Which of 10 crystals that contain aluminium had a band gap of 0.502 eV, within 0.100 eV? To find out, we calculated the band gap of one candidate at a time, using AM05 in SIESTA 5.4.2. As a first step, done beforehand, the crystal structures had been relaxed with PBE.

Before starting, we collected the known mean atomic mass of each candidate in a table.

```
candidate          mean atomic mass (u)
Al4SbAs2P (R3m)                    51.3
TiAl2Co2W (P-4m2)                  67.3
Mn3AlC (Pm-3m)                     40.8
NaAlO2 (Pna2_1)                    20.5
AlWN2 (Cm)                         59.7
Al2GaP3 (P3m1)                     36.1
Al4As3P (P-43m)                    45.5
GaAlN2 (P3m1)                      31.2
AlInO3 (R3)                        38.0
Al3AsP2 (P3m1)                     36.3
```

Our choice was guided by earlier results for crystals that contain aluminium. In those, a higher mean atomic mass had mostly come with a smaller band gap.

The first candidate was Al3AsP2, and its band gap came out as 1.328 eV. Too high. We moved to a crystal with a higher mean atomic mass and chose Al4As3P, at 45.5 u. Its result was 1.355 eV. The calculation for Al4As3P moved away from the target. This went against the rule of thumb, so the mean atomic mass did not tell the whole story. The search continued. Since the value was too high, the next candidate needed a higher mean atomic mass. We took Al4SbAs2P (51.3 u), which gave 0.549 eV. This crystal met the target of 0.502 eV within the tolerance, so we stopped.